## A target maximum zone-centre phonon frequency without LO shift among crystals of space group R3m

Among 11 crystals of space group R3m, I searched for one whose maximum zone-centre phonon frequency without LO shift is 183.62 cm⁻¹ to within 20.00 cm⁻¹. Each candidate was calculated separately with PET-OMAD-S in UPET 0.3.1. Known mean atomic mass of the candidates:

```
candidate  mean atomic mass (u)
Si3Ge3Sn2                 67.45
K4ZnBiAs                  72.24
Al2NiCu                   44.05
HfSi6C7                   30.79
YSc3InN5                  40.86
CdSnSb2                  118.66
GaSb3As3P                 86.34
HfWSiC                   100.61
CdPbTeS                  119.82
ZnBeS2                    34.63
In5As2P3                  81.69
```

I guide the choice by a trend seen in earlier results for crystals of space group R3m: those with a higher mean atomic mass mostly have a lower maximum zone-centre phonon frequency without LO shift. I started with HfWSiC and obtained 654.90 cm⁻¹. To bring the value down, I picked CdPbTeS, with a higher mean atomic mass (119.82 u), and got 177.04 cm⁻¹. This is the crystal the search was meant to find, and no further candidates need checking.